This entry finds the strain along [11-20] under uniaxial stress at which the mean nearest-neighbour distance of SiC (wurtzite) reaches 1.8792 Å, within 0.0010 Å. Calculations with Tersoff in LAMMPS supply each value. Only the settings -2.25, -1.5, -0.75 and 0 % are available for this search.

At -2.25 %, the first calculation gives 1.8725 Å. So far the result is too low, and stretching a crystal usually moves its atoms apart. The next run therefore uses -0.75 % and yields 1.8823 Å. By a linear estimate from the last two runs, the target lies at about -1.22 %. At the nearest setting, -1.5 %, the result is 1.8773 Å. Between the neighbouring settings -1.5 % and -0.75 % the result passes 1.8792 Å, yet neither setting reaches the tolerance. The search reports -1.5 % as the closest, with 1.8773 Å, and estimates from a straight line that the target lies at about -1.22 %.

The following table gives all runs in the order in which they were made.

| strain (%) | mean nearest-neighbour distance (Å) |
|---|---|
| -2.25 | 1.8725 |
| -0.75 | 1.8823 |
| -1.5 | 1.8773 |